Target for CuCl (zinc blende): a mean nearest-neighbour distance of 2.346 Å, within 0.006 Å. I change the share of Cl replaced by Br and calculate each setting with PBEsol in GPAW. I can only run the calculations at 0, 25, 50, 75 and 100 %.

The first run, at 25 %, gives 2.316 Å. Too low. With a single point I cannot tell the direction, so I tried 0 % as well and got 2.300 Å.

A straight line through the last two runs reaches the target at about 72 %. The nearest setting available is 75 %, which gives 2.349 Å. Good enough: the result is within tolerance, and I made three runs in total.